The aim is to identify which of 16 crystals that contain nitrogen has an elastic constant C11 of 344 GPa, within 10 GPa. The elastic constant C11 is calculated for one candidate at a time with r2SCAN in the unnamed plane-wave code.

Values of formation energy from earlier calculations are given for all candidates in the following table.

```
candidate  structure  formation energy (eV/atom)
InN         wurtzite                       -0.10
SnN3            R-3m                        0.91
ZrHf2CN2        P3m1                       -1.69
AlIn3N4         P3m1                       -0.39
Hf2NbCN2        P3m1                       -1.49
Zr2HfTiN4      I-4m2                       -1.89
Ti2VC2N         I4mm                       -1.19
ZrHfCN        P4/mmm                       -1.56
TaN         wurtzite                       -0.90
Y2ScInN4        R-3m                       -1.49
Si3N4         P6_3/m                       -1.28
Mg6Zn2BN      P4/mmm                       -0.03
Si3N4          I-43d                       -1.18
ScGaN2        P4/mmm                       -1.09
HfNbN         P4/nmm                       -1.24
Zr2HfN3        P-3m1                       -1.93
```

In earlier results for crystals that contain nitrogen, the formation energy and the elastic constant C11 mostly move in opposite directions: a higher formation energy goes with a lower elastic constant C11. This trend is used in selecting the next candidate. The search begins with AlIn3N4, giving 239 GPa. As the last result is too low, TaN, with a lower formation energy (-0.90 eV/atom), was calculated next and gave 346 GPa. With this result inside the tolerance, the search among the crystals was concluded after two runs.